At which pressure does the lattice parameter b of Al4As3N (Amm2) reach 7.4618 Å, within 0.0080 Å? This is determined here through PBEsol calculations in VASP 6.6.1. The admissible settings are limited to 0, 2, 4, 6 and 8 GPa.

A first calculation is made at 0 GPa, with the result 7.6292 Å. At this stage the result is too high. It is known that pressure usually shortens the lattice parameters. The search therefore moves to 4 GPa, where the value is 7.5394 Å. On a linear estimate from the last two runs, about 7.5 GPa is required. The run at 8 GPa, closest to this, gives 7.4659 Å. This lies within the tolerance, and the search ends here.